This section looks for the pressure that brings the lattice parameter a of Ca2ZrSnO6 (Fm-3m) to 8.07 Å within 0.01 Å. Each run is a rigid-ion Morse calculation in LAMMPS. The settings we are able to run are 0, 5, 10, 15 and 20 GPa, and no others.

We start at 0 GPa and get 8.14 Å. It helps to remember that pressure usually shortens the lattice parameters. Our value is too high, so 5 GPa is the next setting on the right side, and it gives 8.07 Å. The result lies within the tolerance, which completes the search.